At what strain along [0001] under uniaxial stress does the uniaxial stress of Ti2CN (R-3m) reach -7.75 GPa, to within 0.70 GPa? This question is addressed here by calculations with PBEsol in Quantum ESPRESSO. The set of settings at which calculations were possible is limited to -1.6, -0.8, +0.8 and +1.6 %.

A first run is made at +1.6 %, giving 7.23 GPa. At this stage the result is too high. It is known that more stretching needs more tensile stress, and the search therefore moves to +0.8 %. This setting gives 3.65 GPa.

A straight line through the preceding two runs meets the target at approximately -1.75 %. Since -1.6 % is the nearest setting available, the calculation is made there, giving -7.38 GPa. Since this agrees with the target of -7.75 GPa to within the tolerance, the search concludes after three runs.